Finding the biaxial strain in the (0001) plane that sets the in-plane stress of VMo3S8 (P-6m2)

At which biaxial strain in the (0001) plane does the in-plane stress of VMo3S8 (P-6m2) reach 3.6 GPa, within 0.4 GPa? Calculations with rev-vdW-DF2 in VASP 6.6.1 answer this. Only the values -1.5, -0.75, +0.75 and +1.5 % can be sampled in the calculations.

At −0.75 %, the first run gives −2.0 GPa.
The value is too low at this point. We moved to +0.75 %, since more stretching needs more tensile stress. The new value is 1.9 GPa.
A linear estimate from the last two runs puts the target near +1.40 %. The closest setting is +1.5 %. It gives 3.7 GPa.
This meets the target of 3.6 GPa within the tolerance. The search ends.